For Li2NbNi3O8 (P6_3mc), the aim was to find the biaxial strain in the (0001) plane at which the mean nearest-neighbour distance came to 1.871 Å, to within 0.003 Å. This was done by calculations with SevenNet-l3i5, using SevenNet 0.13.0. Calculations could be performed at -4.5, -3, -1.5 and 0 %, and at these settings alone.

At 0 %, the first calculation yielded 1.925 Å. The current result was too high. As stretching a crystal usually moves its atoms apart, the setting was moved to −1.5 %, where the value came out at 1.906 Å. A straight line through the last two runs reached the target at about −4.3 %. The nearest available setting was −4.5 %, which gave 1.870 Å. The result was therefore close enough to the target of 1.871 Å, and no further runs were made.